### Screening crystals of space group P3m1 by longitudinal speed of sound

Which of 10 crystals of space group P3m1 reaches a longitudinal speed of sound of 3.94 km/s, within 0.10 km/s, is settled by calculation. With PET-OMAD-S in UPET, the candidates are treated one at a time. Earlier calculations give the mean nearest-neighbour distance of every candidate. These values are collected in the following table.

```json
[
  {"candidate": "AlGaSbAs", "mean nearest-neighbour distance (Å)": 2.51},
  {"candidate": "HfTa2CN2", "mean nearest-neighbour distance (Å)": 2.20},
  {"candidate": "Ta3VC2N2", "mean nearest-neighbour distance (Å)": 2.18},
  {"candidate": "HfMoN", "mean nearest-neighbour distance (Å)": 2.15},
  {"candidate": "Ga2PN", "mean nearest-neighbour distance (Å)": 2.06},
  {"candidate": "HfNb3Si2C6", "mean nearest-neighbour distance (Å)": 1.99},
  {"candidate": "Zr3Hf2NbN6", "mean nearest-neighbour distance (Å)": 2.23},
  {"candidate": "Al3GaP2N2", "mean nearest-neighbour distance (Å)": 2.03},
  {"candidate": "LuCuS2", "mean nearest-neighbour distance (Å)": 2.36},
  {"candidate": "Ga3InB2Sb6", "mean nearest-neighbour distance (Å)": 2.48}
]
```

Within crystals of space group P3m1, earlier results show a larger mean nearest-neighbour distance mostly paired with a lower longitudinal speed of sound, and this is what guides the choice here. Starting with Ga2PN, we find a longitudinal speed of sound of 6.08 km/s. Too high. Following the rule of thumb, we choose LuCuS2, whose mean nearest-neighbour distance of 2.36 Å is larger, and find 3.95 km/s. The result meets the target of 3.94 km/s within the tolerance, and this crystal is the one sought.